**ZrWC2 (P-6m2): finding the thickness of a film with (11-20) faces that gives a wanted mean nearest-neighbour distance**

We looked for the thickness of a film with (11-20) faces at which the mean nearest-neighbour distance of ZrWC2 (P-6m2) comes to 2.1116 Å, allowing a tolerance of 0.0030 Å. Each run used PBEsol in GPAW 26.7.0. Calculations are available only at the following settings: 4.6, 6.1, 7.6 and 9.1 Å.

The search begins at 6.1 Å, which gives 2.0789 Å. This falls short of the target, but a single run cannot tell which way to go. A second run at 9.1 Å gives 2.1253 Å. Since the runs at 6.1 Å and 9.1 Å bracket the target, we tried 7.6 Å, which lies between them, and obtained 2.1095 Å. The search is finished: the result lies within the tolerance, reached in three runs.